# Ba2LaTaO6 (R-3): solving for the pressure at a wanted minimum direct gap

Calculations with r2SCAN in GPAW 26.7.0 were used to find the pressure at which the minimum direct gap of Ba2LaTaO6 (R-3) is 4.34 eV, within 0.01 eV. The structures had been relaxed with PBE beforehand. There are no runs outside 0, 4, 8 and 16 GPa, so intermediate settings cannot be checked.

I began at 0 GPa and got 4.24 eV.
Result of the first run is too low, and it was taken at the outermost setting. The search therefore continues on the only side left, with 4 GPa, giving 4.34 eV.
The target was 4.34 eV, and this result is within the tolerance, which ends the search.